Biaxial strain in the (001) plane as a route to a target mean nearest-neighbour distance in TiSiGe (C2/m)

The aim is to find the biaxial strain in the (001) plane at which TiSiGe (C2/m) has a mean nearest-neighbour distance of 2.479 Å, within 0.001 Å. Each run is an LDA calculation in CP2K 2026.2. The available settings are -1.2, 0, +1.2 and +2.4 %, and no others can be run.

The search starts at 0 %. The result is 2.486 Å. The current result is too high, and stretching a crystal usually moves its atoms apart. The search therefore continues with −1.2 %, which gives 2.479 Å. That meets the target within the tolerance, so the search finishes with two runs.